# Search among crystals that contain tin for a given minimum direct gap

Among 15 crystals that contain tin, the workflow seeks one with a minimum direct gap within 0.09 eV of 1.95 eV, calculating the minimum direct gap with r2SCAN in VASP 6.6.1 for one candidate at a time. Earlier calculations give the mean nearest-neighbour distance of each candidate:

```
candidate      structure  mean nearest-neighbour distance (Å)
CsSnIBr2            Amm2                                3.175
Hf2GeSnO8           Cmmm                                1.974
V4Co4Si3Sn         P-43m                                2.347
Si3Ge12Sn             Pm                                2.435
Li8SnPbO8           Amm2                                1.947
K2SnI6             Fm-3m                                3.146
Si3Sn3N8              R3                                1.802
SnPb4Se3S2          R-3m                                3.011
HfSiGe2Sn4O16       Fmmm                                1.928
Sr2MgSn2O7       P-42_1m                                2.044
SiSn                Pnnm                                2.468
Cs2SnBr6           Fm-3m                                2.908
Zn4SiSn3P8            C2                                2.358
K2SnI6            P4/mnc                                3.076
In2Sn2O7           Fd-3m                                2.089
```

Within crystals that contain tin, candidates with a larger mean nearest-neighbour distance have mostly shown a smaller minimum direct gap in earlier results, which directs the selection.

The search starts with Cs2SnBr6, whose minimum direct gap comes out as 1.82 eV. To raise the result, SiSn is tried, with a smaller mean nearest-neighbour distance of 2.468 Å. It gives 0.43 eV. SiSn runs against the heuristic: its result lies further from the target. Other factors than mean nearest-neighbour distance matter, so the search continues. Since the value is too low, the next candidate is Si3Sn3N8, whose mean nearest-neighbour distance is smaller (1.802 Å). Result: 1.98 eV. The crystal therefore meets the target 1.95 eV, which completes the search.